Using r2SCAN in VASP 6.6.1, I searched for the share of S replaced by Se at which the lattice parameter c of BaAg2GeS4 (I-42m) equals 8.2432 Å, within a tolerance of 0.0100 Å. As it stands, we can compute results at 0, 25, 50, 75 and 100 % and at no other settings.

The first run, at 75 %, gave 8.3563 Å. The result is too high, but a single run cannot indicate the direction. A second run at 50 % gave 8.2610 Å. The last step went the right way but not far enough, so I went further, to 0 %. It gave 8.1251 Å. With the target between the values at 0 % and 50 %, I chose 25 % in between. It gave 8.2109 Å. No setting meets the requirement. The target of 8.2432 Å lies between the results for 25 % and 50 %, which are neighbouring settings, but neither result is within the tolerance. The closer of the two is 50 %, with 8.2610 Å. A straight line between the two results reaches 8.2432 Å at about 41 %.